**Finding the share of Sn replaced by Ga that gives GeSn3 (P2/m) the wanted density of states near the Fermi level**

At which share of Sn replaced by Ga does the density of states near the Fermi level of GeSn3 (P2/m) reach 0.16 states/eV per atom, within 0.01 states/eV per atom? To answer this I ran calculations with LDA in the unnamed plane-wave code. The calculations can only be carried out at 0, 4.17, 8.33 and 16.67 %, so the answer is limited to these settings.

The first run, at 0 %, gave 0.13 states/eV per atom. 4.17 % was tried next, because the first run, made at the end of the range of settings, gave a value that was too low and left candidates on one side only. It gave 0.16 states/eV per atom. As this is within the tolerance, no further runs were needed. The search took two runs in total.